Using PBEsol in VASP 6.6.1, we look for the strain along [001] under uniaxial stress that brings the density of Zr2SiGeO8 (I-4) to 5.69 g/cm³, within 0.01 g/cm³. We restrict the search to -3.6, -2.4, -1.2 and 0 %, since these are the only settings at which a run is possible.

The first run, at 0 %, gives 5.63 g/cm³. The value so far is too low. Since stretching a crystal usually lowers its density, we move to -2.4 %, which gives 5.70 g/cm³.

We are now within the tolerance, so no further run is needed. The search takes two runs in total. An interpolation gives about -2.06 % as the setting for exactly 5.69 g/cm³.